We want the thickness of a film with (10-10) faces at which ZnSe (wurtzite) has a mean nearest-neighbour distance of 2.432 Å, to within 0.002 Å. To find it we run CHGNet 0.3.0 in the chgnet package at several settings. Calculations can be done at 3.5, 7, 10.5 and 14 Å, and at no other setting.

The first run, at 3.5 Å, gives 2.399 Å. With the first run at an end of the range and its value too low, there is just one side left to search. Next in line is 7 Å, giving 2.409 Å. The value moved toward the target but did not reach it, so we push on to 10.5 Å. The result is 2.432 Å. That is close enough to 2.432 Å to count, so the search ends after three runs.